At which strain along [100] under uniaxial stress does MgZnO2 (Pmc2_1) have a volume per atom of 11.684 Å³, within 0.005 Å³? To find out, we run LDA calculations in CP2K at several settings. Here the available settings are -1.6, -0.8, 0, +0.8 and +1.6 %, and results exist for no others.

Starting at 0 %, the result is 11.643 Å³. The result up to now is too low. It is known that stretching a crystal usually gives it more volume, so the setting should be changed in that sense, and we therefore try +0.8 %, obtaining 11.664 Å³.

Drawing a straight line through the last two results, we expect the target near +1.56 %. We therefore run at +1.6 %, the closest available setting, and obtain 11.684 Å³. This meets the target of 11.684 Å³ within the tolerance, which ends the search.